# Screening of crystals of space group F-43m for a specified minimum direct gap

The question is which of 8 crystals of space group F-43m has a minimum direct gap of 5.132 eV, within 0.200 eV. The minimum direct gap is calculated with MS2 in GPAW, one candidate at a time. The candidates and their volume per atom, as known from earlier calculations, are set out below.

```json
[
  {"candidate": "HfMnIrGe", "volume per atom (Å³)": 14.5},
  {"candidate": "HfSiO4", "volume per atom (Å³)": 23.3},
  {"candidate": "SiGeO4", "volume per atom (Å³)": 19.2},
  {"candidate": "LiZrAlPd", "volume per atom (Å³)": 15.8},
  {"candidate": "ZrMnIrGe", "volume per atom (Å³)": 14.7},
  {"candidate": "TiMnIrGe", "volume per atom (Å³)": 13.2},
  {"candidate": "ZrSiO4", "volume per atom (Å³)": 23.4},
  {"candidate": "LiHfAlPd", "volume per atom (Å³)": 15.5}
]
```

In earlier results for crystals of space group F-43m, the volume per atom and the minimum direct gap mostly rise together, and this relation guided which candidate came next.

The first candidate is ZrMnIrGe, whose minimum direct gap comes out as 1.006 eV.

This is too low, so a crystal with a larger volume per atom is taken next: HfSiO4, with a volume per atom of 23.3 Å³. It gives 5.128 eV.

This crystal is therefore the one that was sought, and the search ended there.